**Finding the pressure that gives Na2S (antifluorite) a chosen band gap**

The goal is the pressure at which Na2S (antifluorite) has a band gap of 2.92 eV, to within 0.03 eV. Each run uses PBE+D3(BJ) in VASP. The available settings are 0, 1.5, 3 and 6 GPa. No others can be computed.

The first setting tried is 0 GPa. It yields 2.65 eV.

The result is too low, and the first run sat at the edge of the range. So only one direction is left. Running 1.5 GPa gives 2.80 eV.

Assuming a straight line through the last two runs, the target falls at about 2.7 GPa. The nearest setting, 3 GPa, gives 2.93 eV.

Close enough to the target of 2.92 eV. The search ends after three runs.